# Identification of a crystal with a given effective electron mass from among crystals that contain gallium

Using PBE in VASP, the effective electron mass is calculated for one candidate after another, in order to find which of 13 crystals that contain gallium reaches 0.280 mₑ within 0.030 mₑ.

The band gap of each candidate is known from earlier calculations and is listed below.

\begin{tabular}{lr}
\hline
candidate & band gap (eV) \\
\hline
ZnGa2Cd2GeO8 (Cm) & 0.579 \\
AlGa2TlP4 (Pm) & 0.699 \\
GaAl3N4 (P3m1) & 3.181 \\
Al2GaInSb4 (Pmm2) & 0.298 \\
AlGa4In3O12 (P-3m1) & 1.613 \\
AlGaSb2N4 (Pm) & 0.521 \\
AlGa3H12 (R-3m) & 0.742 \\
TiGa2O5 (C2/c) & 2.311 \\
YGaIn2O6 (R3) & 2.002 \\
Ca2GaCuSe4 (I-42m) & 0.802 \\
AlGa5P6 (R3) & 1.393 \\
AlGa2As3 (P6\_3mc) & 0.509 \\
ScGaIn3N5 (R3m) & 0.322 \\
\hline
\end{tabular}

Earlier results for crystals that contain gallium show that those with a larger band gap mostly have a larger effective electron mass. This guides the choice of candidates. The search begins with AlGa2TlP4. Its effective electron mass is calculated to be 0.095 mₑ. As the value falls short of the target, the next candidate should have a larger band gap. This is AlGa5P6, at 1.393 eV, which gives 0.171 mₑ. The last two results, joined by a straight line, point to a band gap of about 2.388 eV. The nearest candidate left is TiGa2O5 (2.311 eV), which gives 1.264 mₑ. A straight line through the last two results puts the target at a band gap of about 1.485 eV. Of the crystals left, AlGa4In3O12 comes nearest, with 1.613 eV. It gives 0.211 mₑ. The last two results suggest, by a linear estimate, a band gap of about 1.659 eV. YGaIn2O6 is closest among those left, at 2.002 eV. It yields 0.262 mₑ. This crystal is therefore the one sought, and the search ends.